We search for the pressure that brings the lattice parameter a of BaSrHfTiO6 (F-43m) to 7.8450 Å within 0.0100 Å, using PBEsol in Quantum ESPRESSO 7.5. We can run calculations only at 0, 5, 10, 15 and 20 GPa.

We start at 20 GPa and obtain 7.8228 Å. The current result is too low, and pressure usually shortens the lattice parameters. The search therefore tries 10 GPa next and obtains 7.9318 Å. With the target bracketed by 10 GPa and 20 GPa, the next setting is 15 GPa. It returns 7.8750 Å. This search ends without a qualifying setting. The neighbouring settings 15 GPa and 20 GPa bracket the target of 7.8450 Å, and neither falls within the tolerance. The closest result belongs to 20 GPa, at 7.8228 Å. Linear interpolation between the two results gives about 17.9 GPa for the target.